## Screening crystals of space group R3m for a given value of minimum optical phonon frequency

Among 14 crystals of space group R3m, the aim is to find a crystal with a minimum optical phonon frequency of 116.74 cm⁻¹, within 4.00 cm⁻¹. The calculations use PET-MAD-S 1.6 in UPET 0.3.1 and treat one candidate at a time. Earlier calculations give the following volume per atom for each of the candidates.

| candidate | volume per atom (Å³) |
|---|---|
| Mg3Hg2SeS4 | 24.742 |
| AgBiTe2 | 37.545 |
| TiVWC | 13.026 |
| Si4GeSn5 | 27.481 |
| Cd2SnPb2Te5 | 31.658 |
| Mg2Cd2HgTe5 | 34.675 |
| Si5Ge5Sn2C2 | 19.817 |
| AlGaSbP | 24.483 |
| ZnHg3Te3Se | 32.205 |
| Ge5Sn4C | 25.665 |
| VGe2Sb | 19.751 |
| K2Mg3Ga3 | 23.349 |
| TiMoN2 | 11.825 |
| InPd5Sn | 17.507 |

Since earlier results for crystals of space group R3m show that those with a larger volume per atom mostly have a lower minimum optical phonon frequency, the volume per atom of each candidate offered a guide to where its minimum optical phonon frequency would lie.

Starting with InPd5Sn, the calculation gives 39.63 cm⁻¹. The result is too low. Turning to a smaller volume per atom, the next candidate is TiMoN2 (11.825 Å³), which gives 117.66 cm⁻¹. The search ends here, as this crystal is the one that was looked for.